**Selection of a crystal by maximum zone-centre phonon frequency without LO shift from crystals of space group I4_1/amd**

Calculations with SevenNet-l3i5 in SevenNet 0.13.0 were made for one candidate after another, to find among 13 crystals of space group I4_1/amd one with a maximum zone-centre phonon frequency without LO shift of 976.2 cm⁻¹ within 30.0 cm⁻¹.

Values of the volume per atom, taken from earlier calculations, were available for all candidates and are listed below.

| candidate | volume per atom (Å³) |
|---|---|
| NbBO4 | 9.2 |
| HfSiO4 | 11.0 |
| HfS2 | 24.0 |
| BSbO4 | 9.3 |
| TiO2 | 11.7 |
| BiNO4 | 12.7 |
| CeNO4 | 12.0 |
| TaBO4 | 9.1 |
| Cu2SiO4 | 11.1 |
| HfSe2 | 26.9 |
| Cu2PbO2 | 15.7 |
| HfO2 | 14.2 |
| Sn | 28.4 |

For crystals of space group I4_1/amd, earlier results showed that the maximum zone-centre phonon frequency without LO shift was mostly lower where the volume per atom was larger. The search made use of this.

The first candidate was Cu2PbO2, with a maximum zone-centre phonon frequency without LO shift of 591.2 cm⁻¹.

The result fell short of the target, and TaBO4, whose volume per atom was 9.1 Å³, was chosen for its smaller volume per atom. It gave 952.4 cm⁻¹.

The result matched the target of 976.2 cm⁻¹ within the tolerance, so this crystal was the one sought.